Searching crystals that contain sulfur for a chosen minimum direct gap

This search goes through 15 crystals that contain sulfur to find a minimum direct gap of 2.89 eV, within 0.08 eV. One candidate is calculated at a time, using LDA in VASP 6.6.1. The known mean atomic masses of the candidates are listed below.

\begin{tabular}{lr}
\hline
candidate & mean atomic mass (u) \\
\hline
Zn7Te5SeS (Cm) & 86 \\
Al2SeS (P3m1) & 41 \\
BeCdSeS (P3m1) & 58 \\
Ga2SiS (I-42d) & 50 \\
Al4TeSe2S (R3m) & 53 \\
MgHgS2 (R3m) & 72 \\
WMoSe2S2 (P-6m2) & 84 \\
SrAu2S4 (I4\_1/a) & 87 \\
HfSeS (P3m1) & 97 \\
Mg2ZrSnS2O4 (I4/m) & 39 \\
NaAu3S2 (Fd-3m) & 113 \\
Au2GeS3 (Cc) & 94 \\
Mg3ZnS4 (P-43m) & 33 \\
Mo2SeS3 (Cm) & 61 \\
CdS (zinc blende) & 72 \\
\hline
\end{tabular}

The search relies on a trend seen in earlier results for crystals that contain sulfur. Those with a higher mean atomic mass mostly have a smaller minimum direct gap.

The search starts with Mo2SeS3, which gives 1.46 eV.

That is too low, so the next candidate has a lower mean atomic mass: Mg3ZnS4, with 33 u. It gives 2.89 eV.

This crystal meets the target, which ends the search after two runs.